Calculations with PBEsol in Quantum ESPRESSO are used to identify which of 12 crystals that contain rubidium has a density of 4.3 g/cm³, to within 0.3 g/cm³. They are done one candidate at a time.

Each candidate's mean atomic mass is available beforehand and is shown in the table.

| candidate | mean atomic mass (u) |
|---|---|
| Rb2KCrF6 (Fm-3m) | 37.60 |
| Rb4I3Br (Pm-3m) | 100.31 |
| RbCuO (I4/mmm) | 55.00 |
| RbW3 (Fm-3m) | 159.25 |
| Rb2TeBr6 (Fm-3m) | 86.44 |
| RbIn6Au4 (P-6m2) | 142.02 |
| CsRbB2C14 (Imm2) | 22.68 |
| CsRbSnCl6 (F-43m) | 61.09 |
| RbW (CsCl type) | 134.65 |
| Rb2NiF6 (Fm-3m) | 38.18 |
| RbKCl2 (R-3m) | 48.87 |
| Rb3KBi8 (P-4m2) | 163.95 |

The choice is guided by earlier results for crystals that contain rubidium, which show that those with a higher mean atomic mass mostly have a higher density.

The first candidate is CsRbB2C14, and its density comes out as 2.7 g/cm³.

Too low. We move to a higher mean atomic mass and take RbKCl2, whose mean atomic mass is 48.87 u. The result is 2.5 g/cm³.

This departs from the rule of thumb: RbKCl2 lies further from the target. The mean atomic mass is thus not the only factor, and the search proceeds. Since the value lies below the target, CsRbSnCl6 follows, with its higher mean atomic mass of 61.09 u. It yields 3.4 g/cm³.

A straight line through the last two results puts the target at a mean atomic mass of about 73.31 u. Of the remaining candidates, Rb2TeBr6 comes nearest (86.44 u), and it gives 4.2 g/cm³.

Since this is within the tolerance, this crystal is the one that was looked for.